Search over the strain along [010] under uniaxial stress for a target band gap of ZrTiO4 (Pmma)

The aim of this part was to find the strain along [010] under uniaxial stress at which the band gap of ZrTiO4 (Pmma) reached 2.09 eV, within 0.01 eV. To answer this, calculations were run with PBEsol in VASP 6.6.1. Runs were possible only at the settings -1.5, -0.75, 0, +0.75 and +1.5 %, so the calculations were limited to these values.

The search began at +1.5 %, with a result of 1.99 eV. The value from the first run was too low, and that run had been made at one end of the range of settings. This left only settings on one side, and of these 0 % was run next, giving 2.03 eV. The last two runs, joined by a straight line, pointed to about −2.25 %. Since the nearest available setting was −1.5 %, the run was made there. It gave 2.09 eV. This was within the tolerance of the target, so the search ended.